## Finding a target effective hole mass among crystals of four elements

The question was which of 9 crystals of four elements had an effective hole mass of 1.323 mₑ, within 0.040 mₑ. We calculated the effective hole mass one candidate at a time, with PBEsol in Quantum ESPRESSO 7.5. Earlier calculations gave the minimum direct gap of each candidate. The table lists them.

| candidate | structure | minimum direct gap (eV) |
|---|---|---|
| Si2GeSnO8 | Cmmm | 2.5 |
| Zn2Cd3Se2S3 | Cm | 0.9 |
| Zn3Be2Se2S3 | R3m | 2.0 |
| Sr2TaBiO6 | R-3 | 2.4 |
| Sc2AlInN4 | R3m | 1.5 |
| AlGa4InP6 | Cm | 1.2 |
| MgAg2SiTe4 | I-4 | 0.8 |
| MgZn3Te2Se2 | P3m1 | 0.7 |
| TaNbAl2O8 | Imm2 | 2.3 |

We relied on a trend seen in crystals of four elements. Where the minimum direct gap was larger, the effective hole mass was mostly larger too. The next candidate was picked on that basis.

1. First came Zn3Be2Se2S3. Its effective hole mass was 0.450 mₑ.
2. Below the target. A crystal with a larger minimum direct gap was needed. We took Sr2TaBiO6 (2.4 eV), which gave 0.483 mₑ.
3. Too low. The next candidate needed a larger minimum direct gap. Si2GeSnO8 had 2.5 eV and gave 1.332 mₑ.

This was the one. It met the target of 1.323 mₑ, and the search ended after three runs.